### Setting the mean nearest-neighbour distance of SiGe (zinc blende) by biaxial strain in the (001) plane

At what biaxial strain in the (001) plane does the mean nearest-neighbour distance of SiGe (zinc blende) reach 2.383 Å, within 0.001 Å? We answer this with PBEsol calculations in Quantum ESPRESSO 7.5. Calculations can only be run at the following settings: -1.5, -0.75, 0, +0.75 and +1.5 %.

At +1.5 % the result is 2.413 Å. At this stage the value is too high. Given that stretching a crystal usually moves its atoms apart, the next setting is +0.75 %, at 2.405 Å.

Drawing a straight line through the last two results suggests about −1.31 %. The nearest setting we can use is −1.5 %, giving 2.383 Å. That is close enough: 2.383 Å at −1.5 %, against a target of 2.383 Å.